Required biaxial strain in the (0001) plane for a given static permittivity of Y2O3 (P-3m1)

Goal: find the biaxial strain in the (0001) plane that brings the static permittivity of Y2O3 (P-3m1) to 19.51 within 0.10, using PBEsol calculations in VASP. I can run the calculation at 0, +0.8, +1.6 and +2.4 % and at no other setting.

The first run, at 0 %, gives 19.26.

I began at one end of the available settings. The value was too low, so the only settings left to try were on one side, and I continued with +0.8 %. It gave 19.94.

No setting meets the target. The target of 19.51 lies between the results for 0 % and +0.8 %, which are neighbours, but neither is within tolerance. The closest is 0 % with 19.26. A straight line between the two results reaches 19.51 at about +0.29 %.